# Finding the pressure at which LiGaTe2 (I-42d) reaches a target band gap

To find the pressure that gives LiGaTe2 (I-42d) a band gap of 1.657 eV (within 0.005 eV), I ran a series of PBEsol calculations in VASP. Runs can be set up at 0, 0.5, 1 and 2 GPa, but not at any setting other than these.

Starting at 0 GPa, the calculation gives 1.680 eV. At an end of the range, the first value was too high. There is nothing further out to try, so the search steps inward to 1 GPa, where the value is 1.631 eV. The linear estimate from the last two runs is about 0.47 GPa. The nearest setting I can use is 0.5 GPa, and it gives 1.655 eV. That is within tolerance of the target, so the search stops here.

For reference, the table below lists every run from above in the order they were run.

| pressure (GPa) | band gap (eV) |
|---|---|
| 0 | 1.680 |
| 1 | 1.631 |
| 0.5 | 1.655 |